**Tuning the ionisation energy of GeTe (single layer) by biaxial strain in its plane**

At which biaxial strain in its plane does the ionisation energy of GeTe (single layer) equal 4.195 eV, within 0.020 eV? The question is answered by HSE03 calculations in VASP. The structures used here had been relaxed previously with a separate method, PBEsol. Runs are restricted to the settings -1, -0.5, 0, +0.5 and +1 %.

The first run, at 0 %, gives 4.111 eV.

The result falls short of the target, but one run does not indicate the direction of change. A second run at +1 % gives 4.263 eV.

Drawing a straight line through the two latest results gives about +0.55 % for the target. The run is made at +0.5 %, the nearest available setting, and yields 4.188 eV.

As this is within the tolerance of the target value, no further runs were made. The search required three runs.